Suppose we want the in-plane stress of ZrO2 (P2_1/c) to be -3.025 GPa, within 0.600 GPa. At which biaxial strain in the (100) plane does this happen? We find out through calculations with PBE, run in VASP 6.6.1. Only -1.6, -0.8, +0.8 and +1.6 % are available as settings for the runs, and any answer must be chosen from among them.

We begin with a first run at -1.6 %, which gives -6.200 GPa.

Since the result so far is too low and since more stretching needs more tensile stress, the sensible next step is -0.8 %. Running it gives -3.041 GPa. The result lies within the tolerance, which means the search is finished. Reaching -3.025 GPa took two runs.